## Searching crystals of space group R3c for a target elastic constant C33

The search covers 11 crystals of space group R3c. The goal is an elastic constant C33 within 5.00 GPa of 176.77 GPa, computed with PBEsol in the unnamed plane-wave code for one candidate after another. Each candidate's formation energy is already available from earlier calculations, as shown here.

```
candidate  formation energy (eV/atom)
GaInS3                        −0.5706
NaNbO3                        −2.5602
ZnSnO3                        −1.6013
ScInO3                        −2.5927
AlBiO3                        −2.1639
GaInO3                        −1.7544
MgPbO3                        −1.6646
TiAlO3                        −2.9118
CdTiO3                        −2.3132
RuSbO3                        −0.9465
Li3BiSe3                      −0.8814
```

The choice follows a trend from earlier results for crystals of space group R3c: where the formation energy is higher, the elastic constant C33 is mostly lower.

We begin with TiAlO3. Its elastic constant C33 comes out as 324.36 GPa. The result lies above the target. A crystal with a higher formation energy comes next, ZnSnO3 (−1.6013 eV/atom), and gives 249.48 GPa. This is too high, so the next candidate has a higher formation energy: Li3BiSe3, at −0.8814 eV/atom. It gives 36.62 GPa. To raise the value, the next choice has a lower formation energy: RuSbO3, with −0.9465 eV/atom, giving 179.31 GPa. This is the crystal the search was looking for. It took four runs.